# Finding the pressure at which Al3InP4 (Pm) reaches a given mean nearest-neighbour distance

The task is to determine at which pressure the mean nearest-neighbour distance of Al3InP4 (Pm) comes to 2.408 Å within 0.001 Å. Each run is a GFN1-xTB calculation in tblite 0.8.0. We are restricted to the settings 0, 0.5, 1 and 1.5 GPa, and no other runs can be performed.

Our first run is made at 1.5 GPa, and it gives 2.403 Å. At this stage the value is too low. It is known that pressure usually brings the atoms closer together, and so the setting 1 GPa should bring the value closer to the target. The run gives 2.408 Å. This falls within the tolerance, and with it the search ends after two runs in all.